Target mean nearest-neighbour distance for AlInAsP (Pm): a search over the share of As replaced by Sb

At which share of As replaced by Sb does the mean nearest-neighbour distance of AlInAsP (Pm) come to 2.491 Å, within 0.003 Å? I answered this with calculations using PBE in SIESTA. Only 0, 25, 50, 75 and 100 % can be used as settings.

At 75 %, the first calculation yields 2.520 Å. This is above the target, and a single run does not show which way to go, so I made a second run at 25 %. It gives 2.490 Å.

The value is within the tolerance, so the search was complete after two runs. By interpolation between the runs, the value of exactly 2.491 Å corresponds to roughly 26.7 %.